We look for the biaxial strain in the (001) plane that brings the mean nearest-neighbour distance of Li6MoSiO8 (Pm) to 1.784 Å, allowing a deviation of 0.001 Å. Each run uses PBE in VASP. The available settings are -1.5, 0, +1.5 and +3 %, and no other values can be run.

At 0 %, the first calculation gives 1.790 Å. It is known that stretching a crystal usually moves its atoms apart. Since the value so far is too high, this points the search toward −1.5 %, and that setting gives 1.784 Å. This is within the tolerance of the target, so the search ends here.